The aim is to find the strain along [001] under uniaxial stress that brings the density of NiWPb2O6 (Fm-3m) to 9.619 g/cm³, within 0.006 g/cm³. Each run is a MACE-MPA-0 calculation in MACE. For reference, the available settings are -2, -1, 0, +1 and +2 %, and no others.

Starting at -1 %, the calculation gives 9.604 g/cm³. The current value is too low. From physics, stretching a crystal usually lowers its density, so the search steps to -2 %. This gives 9.636 g/cm³. The search stops here with no setting found. The target of 9.619 g/cm³ falls between the results for the neighbouring settings -2 % and -1 %, but both miss the tolerance. The closest result is 9.604 g/cm³, for -1 %. Between them, a straight line reaches the target at about -1.5 %.